K3LiO2 (Pn-3m): the pressure that gives a chosen volume per atom

Search over pressure for K3LiO2 (Pn-3m). Target volume per atom: 19.0 Å³ within 0.2 Å³. Each run is a PBEsol calculation in VASP 6.6.1. The available settings are 0, 4, 8, 12 and 16 GPa. No others can be run.

The first run is at 4 GPa. It gives 17.3 Å³.

Pressure lowers the volume per atom. The value so far is too low. So 0 GPa is tried next. It gives 19.0 Å³.

Target met: 0 GPa gives 19.0 Å³. Runs made: two runs.